### Finding the strain along [11-20] under uniaxial stress that gives WTeSe (P6_3mc) the desired minimum direct gap

This section follows a search for the strain along [11-20] under uniaxial stress that brings the minimum direct gap of WTeSe (P6_3mc) to 1.32 eV, with a tolerance of 0.01 eV, based on LDA runs in GPAW. The crystal structures used here had been relaxed beforehand with PBE+D3(BJ). Runs are available at -1, 0, +1 and +2 % and at no other settings, which means the setting in question can only be one of these.

The first run, at 0 %, gives 1.37 eV. Being too high, this value calls for a second run to settle the direction, made at −1 % and giving 1.39 eV. Drawing a straight line through the two most recent points puts the target at roughly +2.5 %, and the run at +2 %, the nearest available setting, yields 1.27 eV. From a straight line through the last two runs, the target should be reached at about +0.7 %. The next run is therefore made at +1 %, the nearest setting available, and gives 1.32 eV. This lies within the tolerance, so the search ends here after four runs.